Which of these 14 crystals of two elements reaches an effective hole mass of 2.27 mₑ, to within 0.10 mₑ? To find out, we run PBE calculations in CP2K, one crystal after another.

Earlier calculations give the band gap of all candidates, collected in the following table.

```
candidate    structure  band gap (eV)
K2Se5       P2_12_12_1          0.953
BN            wurtzite          5.311
Si11Ge3           Imm2          0.520
LiO           P6_3/mmc          2.031
Mg3P2            P-3m1          1.345
Si11Ge              C2          0.642
Rb2S3           Cmc2_1          1.211
CdS        zinc blende          1.015
CdP2            Pna2_1          1.411
BiF3             Fm-3m          3.643
Zr3N4            I-43d          1.491
CdSe       zinc blende          0.470
ZnS                R3m          2.006
Al2O3             C2/m          4.431
```

Previous results for crystals of two elements show effective hole mass mostly increasing with band gap, so the candidates are chosen with that in mind.

We start with CdP2, which gives 0.55 mₑ. The result is below the target. Next is BiF3, whose band gap is larger at 3.643 eV, and it comes out at 2.22 mₑ. The result lies within the tolerance, which makes this crystal the answer.